Calculations with PBE in CP2K were performed for one candidate at a time, to identify which of 11 crystals that contain zinc has a minimum direct gap of 1.7 eV within 0.1 eV. The structures used in these calculations had previously been relaxed with PBEsol.

The following table lists the known mean atomic mass of each candidate.

```
candidate          mean atomic mass (u)
ZnCd3Sn2O8 (Pm)                   54.86
Mg6ZnS7 (R-3m)                    31.12
Zn6Te5Se (P3m1)                   92.44
ZnF2 (P4_2/mnm)                   34.46
Zn2TeS (R3m)                      72.60
ZnCdHgS3 (P3m1)                   79.09
ZnSiO3 (R-3)                      28.29
Zn2CdO3 (Cm)                      48.53
Zn2AlIn3O8 (R-3m)                 45.01
Zn4SeS3 (P3m1)                    54.58
SrZnTeO (Cmcm)                    74.15
```

Among crystals that contain zinc, a higher mean atomic mass has mostly gone with a smaller minimum direct gap in earlier results, and the selection was made accordingly.

First, Mg6ZnS7 was calculated. The result is 2.3 eV. The result is too high. The next candidate, Zn2AlIn3O8, has a higher mean atomic mass (45.01 u) and gives 1.7 eV. This crystal meets the criterion, and the search stops here.